Target: volume per atom of PbZrO3 (R3c) equal to 13.65 Å³ within 0.08 Å³, varying pressure. Method PBE, code unnamed. There are no runs outside -2, -1, 0, 0.3, 0.7, 1.5, 3, 5, 7.5 and 10 GPa, so intermediate settings cannot be checked.

I began at 0 GPa and got 14.83 Å³. The last value is too high, and pressure lowers the volume per atom. The next setting is therefore 3 GPa, with a result of 14.38 Å³.

Fitting a line through the last two results puts the target near 7.87 GPa. I ran the nearest setting, 7.5 GPa: 13.90 Å³. From a linear estimate the target lies at about 9.84 GPa, so next is 10 GPa, the closest available. It gives 13.69 Å³. This meets the target within the tolerance. Total: four runs.

For reference, here are the runs in the sequence they were done.

```json
[
  {"pressure (GPa)": 0, "volume per atom (Å³)": 14.83},
  {"pressure (GPa)": 3, "volume per atom (Å³)": 14.38},
  {"pressure (GPa)": 7.5, "volume per atom (Å³)": 13.90},
  {"pressure (GPa)": 10, "volume per atom (Å³)": 13.69}
]
```